**Search among crystals that contain lead for a given effective hole mass**

One candidate at a time, the effective hole mass of 10 crystals that contain lead is calculated with PW91 in SIESTA 5.4.2 until one lies within 0.1 mₑ of 0.7 mₑ. Structures used here come from an earlier relaxation with PBE. Earlier calculations give the minimum direct gap of each candidate, as listed below.

```
candidate	minimum direct gap (eV)
HfAl2PbO6 (Imm2)	3.38
Pb4BiSb3O14 (R-3m)	1.24
ZrHfPb2O6 (I4mm)	2.64
CdPbS2 (R3m)	1.50
Fe2SnPbO6 (R3)	0.65
HfFe2PbO6 (R3)	1.05
ZrFe2PbO6 (R3)	1.05
TiFe2PbO6 (R3)	0.91
Pb2SeS (R3m)	1.23
ZrAl2PbO6 (R32)	2.86
```

The choice draws on earlier results for crystals that contain lead: those with a larger minimum direct gap mostly show a smaller effective hole mass.

1. The search opens with CdPbS2, which gives 1.0 mₑ.
2. Too high. Next comes ZrHfPb2O6, whose minimum direct gap is larger, at 2.64 eV, and its result is 0.6 mₑ.

After two runs, ZrHfPb2O6 reaches 0.6 mₑ and so meets the target of 0.7 mₑ.